At which strain along [11-20] under uniaxial stress does the volume per atom of TiCr3Al2C2 (P3m1) come to 11.903 Å³ within 0.009 Å³? This was determined from a series of MACE-MPA-0 calculations performed with MACE 0.3.16. Runs are available at 0, +1, +2 and +3 % and at no other settings.

A calculation at +1 % gives a value of 11.784 Å³. The value obtained so far is too low. Since stretching a crystal usually gives it more volume, the next run was made at +3 %, which gives 11.904 Å³. This meets the target within the tolerance, and the search is therefore complete. Interpolation between the calculated points suggests that exactly 11.903 Å³ corresponds to approximately +2.98 %.